Objective: a mean nearest-neighbour distance of 2.78 Å ± 0.02 Å among 13 crystals that contain tantalum. Method: r2SCAN in the unnamed plane-wave code, one candidate per run.

For guidance, the mean atomic mass of each candidate is known and tabulated here.

```
candidate          mean atomic mass (u)
TaCu3Se3S (R3m)                    80.1
Ba2TaBiO6 (Amm2)                   76.1
Ta2NbPO10 (Pmm2)                   46.1
TiTaMo4 (Cmmm)                    102.1
LaScTa2Se8 (Cm)                    98.1
TaW3Si7Ge (Cm)                     83.5
Ba2TaAlO6 (Fm-3m)                  57.9
TaNbMoC2 (R3m)                     78.8
Zr2Ta2CN (P3m1)                    95.1
Ta5Mo3 (P4/mmm)                   149.1
TaNbCN (I-4m2)                     75.0
Ti3TaMn4 (Pmmm)                    68.0
TaNbB2 (P-6m2)                     73.9
```

For crystals that contain tantalum, earlier results link a higher mean atomic mass to a mostly larger mean nearest-neighbour distance. The next candidate is chosen on that basis.

Zr2Ta2CN is calculated first and gives 2.22 Å. Below target. The next candidate, Ta5Mo3, has a higher mean atomic mass of 149.1 u and returns 2.77 Å. This crystal meets the target, and no further candidates need to be checked.